Which of these 11 crystals of space group C2/m has a minimum direct gap of 1.11 eV, give or take 0.09 eV? We go through them one by one, computing the minimum direct gap with PBE in VASP 6.6.1. Earlier calculations provide the volume per atom for all of the candidates, collected in this table:

```
candidate   volume per atom (Å³)
TiZnTl2S4                 22.314
TaNO                      13.753
Sr2NbInN4                 14.491
Zn2P2O7                   11.219
Zn2CdSnO4                 13.108
Sc3AlN4                   10.821
MgSnC2N4                  13.683
Y2ScInN4                  13.509
Li2Al3CuO6                 9.316
Sc2AlGaN4                 10.325
Mg4ZrSiO8                 11.030
```

So, going by earlier results for crystals of space group C2/m, a larger volume per atom mostly means a smaller minimum direct gap, and that is how the candidate is chosen.

The first candidate is Sc2AlGaN4, with a minimum direct gap of 1.65 eV. The result is too high, so a crystal with a larger volume per atom comes next: Zn2P2O7, with a volume per atom of 11.219 Å³. It gives 4.11 eV. The result for Zn2P2O7 moved away from the target, against the rule of thumb, so the volume per atom isn't the whole story. Still, the search goes on. We're above the target, so we pick TiZnTl2S4, whose volume per atom of 22.314 Å³ is larger. That gives 0.47 eV. Since that is too low, Sr2NbInN4, with a smaller volume per atom of 14.491 Å³, is next. Result: 1.01 eV. The linear estimate from the last two results is a volume per atom of about 13.042 Å³. Of those left, Zn2CdSnO4 is nearest, with 13.108 Å³, and it comes out at 1.12 eV. This is the one we wanted, and the search ends after five runs.